Selecting among magnesium-doped crystals that contain selenium by maximum gap near the Fermi level

Using PBE in VASP 6.6.1, we calculate the maximum gap near the Fermi level of 8 magnesium-doped crystals that contain selenium one by one until we find a value within 0.020 eV of 1.232 eV. Previous calculations provide the distance to the site's neighbours for every candidate:

```
candidate   crystal structure                                                              defect  mean distance to neighbours (Å)
NaTiCu3Se4              P-43m                                          Mg-doped, cell of 36 atoms                            2.599
CdSe                 wurtzite                                          Mg-doped, cell of 36 atoms                            2.608
GaInSeS                     –                                   Mg-doped, sheet, cell of 36 atoms                            2.571
Zn2SeS                   P3m1  Mg-doped, +3% biaxial strain in the (0001) plane, cell of 36 atoms                            2.537
Zn3CdSe4                P-43m                                          Mg-doped, cell of 32 atoms                            2.573
BiSbTe2Se                   –                                   Mg-doped, sheet, cell of 20 atoms                            2.908
Cu2ZnSnSe4                I-4                                          Mg-doped, cell of 32 atoms                            2.591
ZnSe                 wurtzite                                          Mg-doped, cell of 36 atoms                            2.568
```

Earlier results for magnesium-doped crystals that contain selenium show that those with a larger distance to the site's neighbours mostly have a smaller maximum gap near the Fermi level. We use this to guide the choice of the next candidate.

The first candidate is Mg-doped BiSbTe2Se, and its maximum gap near the Fermi level comes out at 0.737 eV. That is below the target, so the next candidate should have a smaller distance to the site's neighbours: Mg-doped CdSe, whose distance to the site's neighbours is 2.608 Å. It gives 0.635 eV. Mg-doped CdSe did not follow the rule of thumb and moved the result away from the target. We continue, keeping in mind that distance to the site's neighbours is not the whole story. To bring the value up toward the target, we try a smaller distance to the site's neighbours. Mg-doped Zn2SeS, at 2.537 Å, gives 1.410 eV. The last two results, joined by a straight line, indicate a distance to the site's neighbours of about 2.553 Å. The next candidate is therefore Mg-doped ZnSe, whose distance to the site's neighbours of 2.568 Å is closest, and the calculation gives 1.238 eV. This is close enough to the target, and the search among the candidates ends here after four runs.